Candidate search for a given maximum atomic spin moment among crystals with the rock-salt structure that contain oxygen

Which of 9 crystals with the rock-salt structure that contain oxygen has a maximum atomic spin moment of 5.5 μB, within 0.2 μB? The maximum atomic spin moment is calculated with PBE in VASP for one candidate at a time.

For each candidate, the mean nearest-neighbour distance is already available from earlier calculations. Values are listed below.

```json
[
  {"candidate": "EuO", "mean nearest-neighbour distance (Å)": 2.53},
  {"candidate": "VO", "mean nearest-neighbour distance (Å)": 2.13},
  {"candidate": "NiO", "mean nearest-neighbour distance (Å)": 2.11},
  {"candidate": "FeO", "mean nearest-neighbour distance (Å)": 2.15},
  {"candidate": "CoO", "mean nearest-neighbour distance (Å)": 2.12},
  {"candidate": "SmO", "mean nearest-neighbour distance (Å)": 2.52},
  {"candidate": "TbO", "mean nearest-neighbour distance (Å)": 2.44},
  {"candidate": "NdO", "mean nearest-neighbour distance (Å)": 2.52},
  {"candidate": "MnO", "mean nearest-neighbour distance (Å)": 2.22}
]
```

Earlier results for crystals with the rock-salt structure that contain oxygen show that those with a larger mean nearest-neighbour distance mostly have a larger maximum atomic spin moment. This guides the choice of candidates.

First candidate: CoO. Its maximum atomic spin moment is 2.5 μB. That is too low. Next comes a crystal with a larger mean nearest-neighbour distance: TbO, at 2.44 Å. It gives 5.6 μB. This meets the target. Result: TbO, 5.6 μB, after two runs.